We look among 12 crystals of space group P2 for one whose band gap is 4.01 eV, to within 0.20 eV. Each candidate is calculated separately with PBE in GPAW. The crystal structures were relaxed beforehand with PBEsol, a different method from the one used here.

Known beforehand, the mean atomic mass of the candidates:

```
candidate   mean atomic mass (u)
Ti2Al5Ni                      36
ScGeSbTe4                    107
ZrSiO4                        31
TiSiO4                        23
HfSn3O8                       55
HfSiO4                        45
Y2TaNbO8                      48
HfTaMoSi6                     69
ZrHfGe2O8                     45
Lu2TaNbO8                     63
ZrHfTiSiO8                    39
Pb3SbP                       155
```

In earlier results for crystals of space group P2, mean atomic mass and band gap mostly move in opposite directions: a higher mean atomic mass, a smaller band gap. That tells us where to look. First candidate: ZrHfGe2O8. Its band gap comes out at 3.59 eV. The result is below the target, so we move to a lower mean atomic mass. Ti2Al5Ni has 36 u and gives 0.00 eV. That is further off, although the mean atomic mass of Ti2Al5Ni pointed the other way. So the mean atomic mass is only a guide. The search continues. Since that is too low, we pick a crystal with a lower mean atomic mass, namely TiSiO4 at 23 u. It gives 4.04 eV. That fits, so the search stops with this crystal after three runs.